Determination of the pressure that yields a prescribed density in Cs2InAgCl6 (Fm-3m)

At which pressure does the density of Cs2InAgCl6 (Fm-3m) come to 4.01 g/cm³, within 0.01 g/cm³? This is determined below with PET-OMat-S+D3(BJ) in UPET. The settings considered here are restricted to 0, 0.5, 1, 1.5 and 2 GPa.

An initial run is made at 1.5 GPa and results in 4.20 g/cm³.

It is known that pressure raises the density. With the current value too high, the calculation was therefore repeated at 1 GPa, which yielded 4.14 g/cm³.

From a straight line through the two most recent results, the target is expected at about -0.08 GPa. The run is made at 0 GPa, the nearest available setting, and gives 4.01 g/cm³.

The result is therefore sufficiently close to the target of 4.01 g/cm³, and no further runs were needed.